Adjusting biaxial strain in its plane to reach a chosen effective electron mass in MoSeS (single layer)

This workflow looks for the biaxial strain in its plane that brings the effective electron mass of MoSeS (single layer) to 0.49 mₑ, allowing a deviation of 0.01 mₑ, and answers the question with vdW-DF-cx calculations in SIESTA. Calculations are limited to a fixed set of settings, namely 0, +1, +2 and +3 %.

At 0 %, the starting point, the result is 0.55 mₑ. With the starting setting at the edge of what is available and its result above the target, the search can only proceed in one direction. It moves to +1 %, where the calculation returns 0.52 mₑ. Drawing a straight line through the two most recent results puts the target near +2.0 %, so the next run uses the closest available setting, +2 %, and obtains 0.49 mₑ. This result lies within the tolerance around the target of 0.49 mₑ, so the search stops here after three runs.